At what strain along [100] under uniaxial stress does the density of Ta2WMoP4 (Pmm2) reach 10.770 g/cm³, within 0.005 g/cm³? Calculations with PET-OMAD-S in UPET were used to find out. Calculations are available only at the following settings: -1, -0.5, 0, +0.5 and +1 %.

A first calculation at +0.5 % yields 10.749 g/cm³. The value so far is too low. Since stretching a crystal usually lowers its density, the next setting to try is 0 %, which gives 10.772 g/cm³. That meets the target within the tolerance, which ends the search after two runs. To hit 10.770 g/cm³ exactly, interpolation between the runs suggests a setting of about +0.043 %.